We want the biaxial strain in the (0001) plane at which VMnB2O6 (R-3) has a maximum atomic spin moment of 3.996 μB, within 0.008 μB. To find it, runs are made with r2SCAN+rVV10 in the unnamed plane-wave code. All structures had first been relaxed with PBE, and the calculations were then done on them. Calculations can be run only at the following settings: -1.6, -0.8, 0, +0.8 and +1.6 %.

The search starts at -1.6 %. The result there is 3.902 μB. With the first run already at an end of the range and its value too low, there was just one direction left to go. Moving that way to -0.8 % gave 3.940 μB. The direction was right, but the step fell short, so we continue to 0 %. The result is 3.979 μB. That was a move in the right direction, though not a large enough one. Going further, to +1.6 %, gives 4.063 μB. The results at 0 % and +1.6 % bracket the target. The next run is therefore at +0.8 %, between them, and yields 4.021 μB. The target of 3.996 μB lies between the results for 0 % and +0.8 %, which are neighbouring settings, yet neither result falls within the tolerance. The closer of the two is 0 %, with 3.979 μB. A straight line between the two results reaches the target at about +0.32 %.